Adjusting strain along [010] under uniaxial stress to reach a given volume per atom in CaMg3Se4 (Cm)

Goal: a volume per atom of 27.96 Å³ for CaMg3Se4 (Cm), within 0.01 Å³, set by strain along [010] under uniaxial stress. All runs are PBEsol calculations in the unnamed code. The available settings are limited to -3.6, -2.4, -1.2 and 0 %. No other values can be run.

Starting at 0 % gives 28.02 Å³. Stretching a crystal usually gives it more volume. As the value is too high, -2.4 % is the next setting to try. It gives 27.87 Å³. From a straight line through the last two points, the target lies near -1.0 %. At -1.2 %, the nearest setting, the result is 27.96 Å³. This is close enough to 27.96 Å³. The search is complete.